For TaVSi2As2 (P4mm), the share of As replaced by P is varied until the lattice parameter a is 3.43 Å within 0.01 Å. Each run is an r2SCAN calculation in the unnamed plane-wave code. Runs are possible only at 0, 25, 50, 75 and 100 %.

A first calculation at 50 % yields 3.41 Å. That is too low, and one run does not show which way to go, so a second run is made at 0 %. It gives 3.45 Å.

By a straight line through the last two points, the target lies at about 25 %. The run at 25 %, the closest setting available, gives 3.43 Å. The search ends with this run, as the result lies within the tolerance.